The aim is to find the share of In replaced by Ga that brings the volume per atom of In2CdO4 (spinel) to 12.3 Å³ within 0.1 Å³. We calculate this with MACE-MPA-0+D3(BJ) in MACE 0.3.16. We compute this quantity only at 0, 25, 50, 75 and 100 %.

At 25 %, the calculation yields 13.5 Å³.
This is too high, and a single run does not show which way to go, so we add a second run at 75 %, which gives 12.2 Å³.
This run satisfies the tolerance and completes the search.
By interpolation between the runs, the exact target of 12.3 Å³ corresponds to about 71.2 %.